# Finding a suitable minimum direct gap among crystals with the zinc-blende structure

The task was to find which of 11 crystals with the zinc-blende structure had a minimum direct gap of 6.311 eV, within 0.300 eV. The minimum direct gap was calculated with r2SCAN in GPAW for one candidate at a time. The atomic positions and cell shapes came from an earlier relaxation with PBE.

Before the search began, the mean atomic mass of each candidate was known. It is given below.

```
candidate  mean atomic mass (u)
InP                       72.90
AlN                       20.49
AlAs                      50.95
SiC                       20.05
BN                        12.41
GaP                       50.35
ZnO                       40.69
GaSb                      95.74
BeO                       12.51
AgI                      117.39
ZnTe                      96.49
```

Among crystals with the zinc-blende structure, a higher mean atomic mass had mostly come with a smaller minimum direct gap in earlier results, so this trend was followed when picking candidates.

The first candidate was AgI, with a calculated minimum direct gap of 1.805 eV. The value was too low. The next candidate therefore had a lower mean atomic mass: AlAs, with 50.95 u, which gave 2.396 eV. This was too low, so a crystal with a lower mean atomic mass was chosen next: BeO, whose mean atomic mass was 12.51 u. It gave 8.277 eV. From a straight line through the last two results, the target corresponded to a mean atomic mass of about 25.36 u. Among the candidates left, AlN was nearest at 20.49 u. Its result was 4.730 eV. A linear estimate based on the last two results gave a mean atomic mass of about 16.93 u. The closest remaining candidate, SiC at 20.05 u, gave 5.061 eV. After five runs, the search ended without a match. Based on the results so far and the rule that guided the search, the wanted crystal should have had a mean atomic mass between 12.51 u and 20.05 u, but none of the untried candidates fell in that range. The closest result was that of SiC, at 5.061 eV.